# Searching among crystals of space group R3m that contain phosphorus for a given mean nearest-neighbour distance

One at a time, 14 crystals of space group R3m that contain phosphorus are calculated with PBE in VASP until one has a mean nearest-neighbour distance of 1.9946 Å, within 0.0200 Å. Known values of mean atomic mass for the candidates:

\begin{tabular}{lr}
\hline
candidate & mean atomic mass (u) \\
\hline
Ga5As2P2N & 57 \\
In4AsP2N & 76 \\
MgGeSbP & 62 \\
Ga3In4As6P & 82 \\
MgGeAsP & 51 \\
LiPTe2 & 73 \\
SnPbP2 & 97 \\
Mn2BiPO6 & 45 \\
HfTi3P3C & 53 \\
AlB6P7 & 22 \\
HfZnP2 & 76 \\
AlGa3AsP3 & 50 \\
MgGeBiP & 84 \\
Al3Ga2AsP4 & 42 \\
\hline
\end{tabular}

The choice is guided by earlier results for crystals of space group R3m that contain phosphorus: where the mean atomic mass is higher, the mean nearest-neighbour distance is mostly larger as well.

First comes AlGa3AsP3, which gives 2.3947 Å.

The value is too high, so AlB6P7 is tried next for its lower mean atomic mass of 22 u. It gives 1.9931 Å.

The search therefore ends here with the crystal sought.